This search concerns ZnSnF6 (Pm) and its minimum direct gap. The target is 4.849 eV, with a tolerance of 0.009 eV. The setting to vary is the biaxial strain in the (100) plane, and the runs use PBE0@PBE in GPAW 26.7.0. The geometries come from an earlier relaxation with PBE, a separate method. The available settings are limited to -4.5, -3, -1.5 and 0 %.

We begin with a run at 0 %. This gives 4.789 eV.

The first run was made at a setting at one end of the range, and its value was too low, so only settings on one side remain. The next run therefore uses -1.5 %, which gives 4.847 eV. The result lies within the tolerance. The search took two runs in total.